The aim is a minimum direct gap of 1.38 eV (tolerance 0.01 eV) for LaCuSeO (P4/nmm), to be reached by adjusting the biaxial strain in the (110) plane. All runs are carried out with CP2K at the PBE level. Only the settings -2, -1, 0, +1 and +2 % can be used for runs.

The initial run is carried out at 0 % and gives 1.44 eV. As the result is too high and a single run does not indicate the direction, a second calculation is performed at +1 %, yielding 1.38 eV. The tolerance is met, and no further runs are needed. In all, two runs were made.